A formation energy of -1.5169 eV/atom, within 0.0700 eV/atom, is wanted from one of 10 crystals of four elements. Calculations with PBEsol in VASP test the candidates one after another.

We already know the mean nearest-neighbour distances from earlier calculations. They are:

| candidate | structure | mean nearest-neighbour distance (Å) |
|---|---|---|
| ZnCd2HgS4 | P3m1 | 2.451 |
| SiGeS2O2 | C2 | 1.856 |
| CaSc2ZrO6 | I-42m | 2.111 |
| Al2In2SbAs5 | R3m | 2.564 |
| HfNi4AsP | Cmmm | 2.313 |
| Cr3GaFe3Bi | Pm | 2.472 |
| TaSiSnC | Pmm2 | 2.130 |
| NiCuAgSn | Pmn2_1 | 2.618 |
| MgZn8SnO10 | P-4 | 1.993 |
| Nb2W2Si3Ge | Pmm2 | 2.563 |

In crystals of four elements, a larger mean nearest-neighbour distance tends to come with a higher formation energy. Earlier results show this, and it steers the next pick.

1. We start with NiCuAgSn, which gives -0.0179 eV/atom.
2. We need to come down, so we choose HfNi4AsP, whose mean nearest-neighbour distance is smaller, at 2.313 Å. This gives -0.7081 eV/atom.
3. Assuming a straight line through the last two results, the target lies at a mean nearest-neighbour distance of about 1.956 Å. We pick MgZn8SnO10, whose mean nearest-neighbour distance of 1.993 Å is closest, and get -1.5422 eV/atom.

So this crystal is the one. The search took three runs.